**Searching sheets that contain germanium for a given electron affinity**

This section searches 9 sheets that contain germanium for an electron affinity of 3.8 eV, with a tolerance of 0.1 eV. The calculations use rev-vdW-DF2 in CP2K and proceed candidate by candidate.

Previous calculations supply the band gap for all candidates. They are listed below.

```
candidate          form  band gap (eV)
GeS            3 layers          1.411
YGeSbSe4   single layer          1.270
GeSn2Se6       2 layers          0.306
GeBiSbSe4  single layer          0.793
Ge2TeSe    single layer          0.716
GeSe           4 layers          0.888
GeTe       single layer          0.929
InGeSbSe4  single layer          0.571
GeSnS4         3 layers          0.860
```

Among sheets that contain germanium, a larger band gap has in earlier results mostly gone together with a smaller electron affinity. The search draws on this tendency. A first calculation for YGeSbSe4 gives an electron affinity of 4.8 eV. Too high a result points to a crystal with a larger band gap. The choice is GeS, with 1.411 eV. It yields 3.7 eV. This lies within the tolerance. This crystal is the one that was sought.